## Screening of crystals that contain germanium for a target band gap

Of 10 crystals that contain germanium, one is sought whose band gap comes to 0.38 eV, within 0.09 eV. Each candidate is calculated in turn with HSE03 in the unnamed code. Structural relaxation preceded these calculations and used r2SCAN. The mean atomic mass of each candidate is already known:

```
candidate           structure  mean atomic mass (u)
Sc5GeTe4                 I4/m                 80.78
Si3Ge4Sn                I-42m                 61.69
HfCo4Ge6                I-42m                 77.27
Si3GeSn2Sb8                Pm                 97.74
Si3Ge4Sn                P-4m2                 61.69
Ti2ZnGeO6                  R3                 32.97
Si2Ge4SnPb                I-4                 84.07
HfGeO3       cubic perovskite                 59.82
HfTiGe2O6                I4mm                 46.76
Ge5C3                   P-43m                 49.90
```

Among crystals that contain germanium, a higher mean atomic mass has mostly gone with a smaller band gap in earlier results, and the search uses this as a guide.

1. The search starts with Si3GeSn2Sb8, which gives 0.00 eV.
2. To raise the result, a crystal with a lower mean atomic mass is taken: Si2Ge4SnPb (84.07 u). Its result is 0.34 eV.

This is the crystal that was looked for, and the search stops here.